Matching a given maximum zone-centre phonon frequency without LO shift among crystals of three elements

Calculations with PBE in GPAW 26.7.0 are used to identify, among 11 crystals of three elements, a crystal with a maximum zone-centre phonon frequency without LO shift of 421.17 cm⁻¹, within 20.00 cm⁻¹. Candidates are taken one at a time. The candidates and their bulk moduli, taken from earlier calculations, are as follows.

| candidate | structure | bulk modulus (GPa) |
|---|---|---|
| ZrHfO4 | P-4m2 | 174.5 |
| K5Br2Cl3 | C2/m | 15.6 |
| Al2CoNi | Heusler | 163.1 |
| PdPtS2 | P2/m | 113.1 |
| GeSnS2 | R3m | 36.1 |
| SrReH9 | P6_3/mmc | 36.6 |
| ZnHg2Te3 | Imm2 | 37.5 |
| HfTiC2 | P4/mmm | 240.5 |
| Rb4SnS4 | P-43m | 13.5 |
| VMoC2 | P4/mmm | 318.9 |
| ZnHgSe2 | P6_3mc | 48.4 |

For crystals of three elements, a higher bulk modulus has in earlier results usually been accompanied by a higher maximum zone-centre phonon frequency without LO shift. The next candidate was selected accordingly.

For the first candidate, VMoC2, the maximum zone-centre phonon frequency without LO shift comes out as 596.46 cm⁻¹.

The value exceeds the target. The next candidate therefore has a lower bulk modulus: HfTiC2, at 240.5 GPa, which gives 643.96 cm⁻¹.

The calculation for HfTiC2 moved the result away from the target, in contradiction to the rule of thumb. The bulk modulus alone does not decide the outcome, and further candidates are calculated. Since the result is too high, ZrHfO4 is chosen next for its lower bulk modulus of 174.5 GPa. Its calculated value is 642.17 cm⁻¹.

This result is too high, so a crystal with a lower bulk modulus is taken next: PdPtS2, with 113.1 GPa. It gives 429.52 cm⁻¹.

This crystal is therefore the one sought.